Sought: the pressure that brings the lattice parameter c of Zn3Ge2 (P4/mbm) to 3.826 Å, within 0.020 Å. Each run uses PBE in GPAW. The choice is limited to 0, 4, 8, 12 and 16 GPa, since calculations are possible at these settings and at no others.

At 0 GPa, the first calculation gives 4.004 Å. It is known that pressure usually shortens the lattice parameters. Because the current value is too high, the next run used 4 GPa and obtained 3.838 Å. At 4 GPa, the value of 3.838 Å meets the target of 3.826 Å, after two runs in all.